This brief searches 14 crystals of space group Fmmm for one whose density is 4.99 g/cm³, to within 0.40 g/cm³. Each candidate is calculated in turn with r2SCAN, using VASP.

For every candidate, the mean atomic mass is known in advance and given below.

```
candidate,mean atomic mass (u)
La3Ru8B6,75.9
GaTlTeS,108.4
Cs2Pb2Br3Cl3,102.6
Rb2Co3S4,52.9
HfSiO4,45.1
WMo2,125.2
Cs2Pd2PtSe4,110.0
GaInTeS,86.1
SnSiO4,35.1
TaMo2,124.3
Nb3W2,129.3
Rb2Cu3S4,54.4
FeNiB,41.8
Sn,118.7
```

The choice here is guided by earlier results for crystals of space group Fmmm: a higher mean atomic mass mostly comes with a higher density.

The search begins with Rb2Co3S4. Its density is 3.99 g/cm³.

This is too low, so a crystal with a higher mean atomic mass is tried next: Rb2Cu3S4, whose mean atomic mass is 54.4 u. It gives 3.77 g/cm³.

The rule of thumb did not hold for Rb2Cu3S4, whose result lies further from the target. The mean atomic mass alone does not decide the outcome, and the search continues. To bring the value up, the search moves to a higher mean atomic mass. With 86.1 u, GaInTeS is chosen, and it gives 5.14 g/cm³.

The result is close enough to 4.99 g/cm³, so this crystal is the one the search was looking for.